**Required biaxial strain in the (10-10) plane for a given density of ZnHgTeSe (R3m)**

For ZnHgTeSe (R3m) I looked for the biaxial strain in the (10-10) plane that gives a density of 7.173 g/cm³, accepting a deviation of up to 0.010 g/cm³. The calculations were done with Stillinger-Weber in LAMMPS. Only the following settings can be run: -3, -2, -1 and 0 %.

The first run, at 0 %, gives 6.951 g/cm³. It is known that stretching a crystal usually lowers its density. The value I have is too low, so I stepped to -2 % on the appropriate side and obtained 7.095 g/cm³. A linear estimate from the last two points puts the target near -3.1 %. I ran the closest setting, -3 %, and got 7.171 g/cm³. This value is acceptable, and I stopped the search.